## Finding the strain along [0001] under uniaxial stress that gives InAlN2 (P3m1) a target effective hole mass

At what strain along [0001] under uniaxial stress does the effective hole mass of InAlN2 (P3m1) come to 0.38 mₑ, within 0.01 mₑ? To find out, we ran LDA calculations in CP2K at several settings. The crystal structures used here had been relaxed beforehand with PBEsol. Only the settings -3, -1.5, 0, +1.5 and +3 % are available for runs, so the search is limited to these.

The search begins at 0 %, where the value is 0.43 mₑ. The value is too high, and one run cannot show which direction helps, so we add a run at -3 %, giving 0.50 mₑ. Fitting a straight line through the two most recent results gives about +2.1 %, and the nearest setting, +1.5 %, yields 0.38 mₑ. This meets the tolerance, and the search is finished.